**Biaxial strain in the (11-20) plane and the minimum direct gap of YSc3O6 (R3)**

At which biaxial strain in the (11-20) plane does the minimum direct gap of YSc3O6 (R3) reach 4.26 eV, within 0.01 eV? Calculations with PBE in SIESTA answer this. The available settings are 0, +1.5, +3 and +4.5 %. No others can be used.

The first run, at 0 %, gives 4.34 eV. The search started from an extreme setting. That run gave a value that was too high. All remaining settings therefore lie on one side. The next choice was +3 %, which gave 4.17 eV. The last two runs define a straight line. It meets the target near +1.4 %. The nearest setting we can use is +1.5 %, which gives 4.26 eV. This matches the target within the tolerance, so the search ends after three runs.